Search over biaxial strain in the (001) plane for a target in-plane stress of AuCl3 (P2_1/c)

This search looks for the biaxial strain in the (001) plane at which AuCl3 (P2_1/c) reaches an in-plane stress of -0.04 GPa, within 0.01 GPa. I ran the calculations with HSE06+D3 in VASP. The available settings are limited to -1, -0.5, +0.5 and +1 %, and I have no runs at any other value.

I started at -0.5 % and obtained -0.01 GPa.

At this point the result is too high. I know that more stretching needs more tensile stress, so the next setting to try is -1 %. It gave -0.08 GPa.

This search stops without a setting that meets the tolerance. The target of -0.04 GPa falls between the results of the adjacent settings -1 % and -0.5 %, and neither is close enough. The best available is -0.5 %, which gave -0.01 GPa. A linear estimate between them places the target at about -0.71 %.